The task was to find, by calculation with PBEsol in the unnamed code, the biaxial strain in the (001) plane at which VAl3 (I4/mmm) has a mean nearest-neighbour distance of 2.70 Å within 0.01 Å. Keep in mind that we can run it at 0, +1, +2 and +3 %, and at no other setting.

At 0 %, the first calculation gave 2.64 Å.

Up to now the value is too low. It is known that stretching a crystal usually moves its atoms apart. Following that, the search moves on to +2 %, where the result is 2.70 Å. This result is close enough to 2.70 Å, so no further runs are needed. The search took two runs in total.